Biaxial strain in the (0001) plane needed for a given band gap in La2AlFeO6 (R-3)

Runs with PBE in VASP are used to find the biaxial strain in the (0001) plane at which La2AlFeO6 (R-3) reaches a band gap of 0.674 eV. A deviation of up to 0.005 eV is accepted. We can run at -1.5, -0.75, 0, +0.75 and +1.5 %. No other settings are possible.

First run: at 0 %, the value is 0.633 eV. The value is below the target. The direction is not yet known, so a second run follows at +1.5 %. It gives 0.674 eV. This falls within the tolerance of the target value, 0.674 eV. The search ends after two runs.